We have 14 crystals that contain phosphorus and want one whose band gap is 1.22 eV, plus or minus 0.08 eV. One candidate at a time, we calculate it with optB88-vdW in CP2K 2026.2. Before these calculations, the crystal structures had already been relaxed with PBEsol. What we already know for every candidate is the mean atomic mass, listed here.

```
candidate            mean atomic mass (u)
As2PN5 (Cm)                            31
Hg2PCl (R3m)                          117
B6As2PN3 (Cm)                          24
Li9P2N (R-3m)                          12
BaZn2P2 (I4/mmm)                       66
Al2GaP3 (P3m1)                         36
GaBP2 (R3m)                            36
Al3P2N (Cmc2_1)                        26
Ga2PN (R3m)                            46
Al5InP6 (P31m)                         36
Nb2AsP (Imm2)                          73
Al6P5N (P31m)                          28
Zr2Ta2PC2N (P4/mmm)                    77
AlP (wurtzite)                         29
```

Among crystals that contain phosphorus, a higher mean atomic mass has mostly gone with a smaller band gap in earlier results, so we can use the mean atomic mass as a guide. First we calculate B6As2PN3. The result is 0.16 eV. Since that's too low, we look for a lower mean atomic mass. For Li9P2N the mean atomic mass is 12 u, and the result is 1.17 eV. Since the result is within the tolerance of the target value, this is the crystal we wanted.